The target was a density of 10.051 g/cm³ for YNbCoAu (Amm2), with a tolerance of 0.050 g/cm³, and the setting to find was the pressure. All runs used MACE-MPA-0 in MACE. The set of settings open to calculation was 0, 3, 6 and 12 GPa, and nothing else.

Starting at 12 GPa, I got 10.515 g/cm³. Since pressure raises the density and the current value was too high, the next run went to 3 GPa. That run gave 9.812 g/cm³. A straight line through the last two runs reached the target at about 6.1 GPa. The nearest available setting was 6 GPa, which gave 10.060 g/cm³. Since that was close enough to 10.051 g/cm³, no further runs were needed.

For reference, these were all the runs, in the order they were done:

```
pressure (GPa),density (g/cm³)
12,10.515
3,9.812
6,10.060
```